CuPN2 (I-42d): the biaxial strain in the (110) plane that gives a band gap of 2.054 eV within 0.006 eV is sought. Each run uses r2SCAN+D3(BJ) in the unnamed plane-wave code. The available settings are -2.4, -1.6, -0.8 and 0 %, and no others can be run.

First run at 0 % gives 2.124 eV. Run one sat at the edge of the available settings and came out too high. With one side left to search, −1.6 % is next. Result: 2.070 eV.

Straight-line estimate: −2.07 %. Next run at −2.4 %, the nearest available, returns 2.039 eV. Between −2.4 % and −1.6 % there is no further setting, and neither hits 2.054 eV within tolerance. Best result: −2.4 %, at 2.039 eV. Interpolating linearly between the two gives about −2.01 % for the target.

The table gives all runs described here, in chronological order.

| strain (%) | band gap (eV) |
|---|---|
| 0 | 2.124 |
| −1.6 | 2.070 |
| −2.4 | 2.039 |